The task is to determine the biaxial strain in the (001) plane that brings the density of GaB5P6 (Cm) to 3.24 g/cm³ ± 0.01 g/cm³, by calculations with PBE in VASP. The accessible settings are limited to -0.75, 0, +0.75 and +1.5 %.

Run one is made at -0.75 % and gives 3.33 g/cm³.
So far the result is too high. It is known that stretching a crystal usually lowers its density. The search therefore moves to +0.75 %, which gives 3.24 g/cm³.
With the target at 3.24 g/cm³, the result falls within the tolerance. The search therefore stops.